## Searching crystals of three elements for the desired effective hole mass

Among 9 crystals of three elements, the one with an effective hole mass of 0.42 mₑ, within 0.04 mₑ, was sought by calculating one candidate after another with r2SCAN+D3(BJ)-ATM in the unnamed code. Before these calculations, all structures were relaxed with r2SCAN. The following table gathers the minimum direct gap of the candidates, taken from earlier calculations.

```
candidate,structure,minimum direct gap (eV)
ZrSiC2,P3m1,1.2
AlGa4As5,R3m,1.1
Zn5Cd2Te7,R3m,1.4
Al2In3P5,R3m,1.7
HfTiO4,Pmc2_1,3.5
Zn5Cd2S7,R3m,2.0
Ca4GeN4,P2_1/c,1.8
Zr4HfO10,R-3m,4.2
Zn5Cd2Se7,R3m,1.3
```

Among crystals of three elements, a larger minimum direct gap has mostly gone along with a larger effective hole mass in earlier results, which served as a guide in this search.

The first calculation, for Ca4GeN4, gives an effective hole mass of 1.22 mₑ.

The value is too high, which points to a crystal with a smaller minimum direct gap, and AlGa4As5, whose minimum direct gap is 1.1 eV, yields 0.14 mₑ.

A linear estimate based on the last two results suggests a minimum direct gap of about 1.3 eV. The nearest remaining candidate is Zn5Cd2Se7, at 1.3 eV, with a result of 0.40 mₑ.

This crystal meets the target within the tolerance and ends the search.